Using SIESTA 5.4.2 with LDA, we determine the biaxial strain in the (001) plane at which the density of ZnAl2SnN4 (Pm) comes to 5.093 g/cm³, allowing a tolerance of 0.010 g/cm³. Runs are limited to -1, 0, +1 and +2 %, and no intermediate settings are available.

At 0 %, the starting point, the result is 5.220 g/cm³. So far the value is too high. It is known that stretching a crystal usually lowers its density. The search therefore moves to +2 %, which gives 5.090 g/cm³.

The target value is thus reached within the tolerance, and the search ends at this point. An interpolation between the runs places the exact value of 5.093 g/cm³ at about +1.95 %.